Finding the uniaxial strain along x at which ZnSiP2 (chalcopyrite) reaches a given shortest interatomic distance

I looked for the uniaxial strain along x at which the shortest interatomic distance of ZnSiP2 (chalcopyrite) comes to 2.227 Å, within 0.001 Å, using LDA in the unnamed code. We can only run the calculations at -3, -2.25, -1.5, -0.75 and 0 %.

I started at 0 %, which gives 2.242 Å.

The value so far is too high. Since stretching a crystal usually moves its atoms apart, the next run was -0.75 %, which gave 2.237 Å.

The linear estimate from the last two runs is about -2.25 %. The closest setting available is -2.25 %, giving 2.226 Å.

That is close enough to 2.227 Å, so no further runs are needed.